We want a crystal with a Young's modulus of 102 GPa, within 3 GPa, from a list of 10 crystals that contain bismuth. Method: MACE-MPA-0, program: MACE 0.3.16, one candidate per run.

From earlier calculations we already know the formation energy for every candidate. Here they are:

| candidate | structure | formation energy (eV/atom) |
|---|---|---|
| Au10SnBi | C2 | 0.00 |
| Cd2Ag3BiO6 | C2/m | −0.83 |
| Al2Ga3Bi2P3 | R3m | −0.16 |
| Bi6Sb2AsPCl2O8 | P1 | −1.05 |
| ZnSnBi2O6 | R3 | −1.52 |
| Cr3Co3Bi2 | P-6m2 | 0.41 |
| YBiH2O4 | Pm | −2.05 |
| Ga2InBiO6 | P-3m1 | −1.73 |
| Na3Bi2PS6 | P-3m1 | −0.60 |
| GaBiSb2Se6 | P1 | −0.31 |

Earlier work on crystals that contain bismuth suggests a rule of thumb: where the formation energy is higher, the Young's modulus is mostly lower. We follow it here.

1. Starting with Al2Ga3Bi2P3: 57 GPa.
2. That falls short. Trying a lower formation energy with Bi6Sb2AsPCl2O8 (−1.05 eV/atom) gives 40 GPa.
3. Not what the rule of thumb predicted: Bi6Sb2AsPCl2O8 is further off. Formation energy isn't everything here. On to the next. Being below the target, the result calls for a lower formation energy. The next candidate, YBiH2O4 at −2.05 eV/atom, gives 103 GPa.

This is the crystal we were looking for, found after three runs.